The question is at which biaxial strain in the (001) plane the volume per atom of BaHf2PbO6 (P4/mmm) reaches 14.074 Å³, within 0.040 Å³, and MACE-MPA-0 calculations in MACE are used to find it. We can run the calculation at -4.5, -3, -1.5 and 0 % and at no other setting.

Starting at 0 %, the calculation yields 14.625 Å³. At this point the result is too high. We know that stretching a crystal usually gives it more volume, so the search moves to −3 %, and that run gives 14.047 Å³. That falls within the tolerance, so no further runs are needed. Interpolated from the runs, exactly 14.074 Å³ corresponds to around −2.86 %.